**The strain along [1-100] under uniaxial stress at which In2TlP3 (P3m1) attains a chosen volume per atom**

For In2TlP3 (P3m1), we searched for the strain along [1-100] under uniaxial stress that brings the volume per atom to 26.653 Å³, allowing a deviation of 0.030 Å³, using PBE+D3(BJ) as implemented in CP2K. Runs are available at 0, +1.5, +3 and +4.5 % and at no other settings.

A first run at 0 % returns 26.470 Å³. The value so far is too low. Since stretching a crystal usually gives it more volume, the next run moved to +3 %, which gave 26.810 Å³. From a straight line through the last pair of results, the target should be reached near +1.6 %. The nearest setting available to us is +1.5 %, and it yields 26.636 Å³. The result falls within the tolerance, so this setting is the one we keep.

The following table brings together each of these runs in the order they were made.

<table>
<tr><th>strain (%)</th><th>volume per atom (Å³)</th></tr>
<tr><td>0</td><td>26.470</td></tr>
<tr><td>3</td><td>26.810</td></tr>
<tr><td>1.5</td><td>26.636</td></tr>
</table>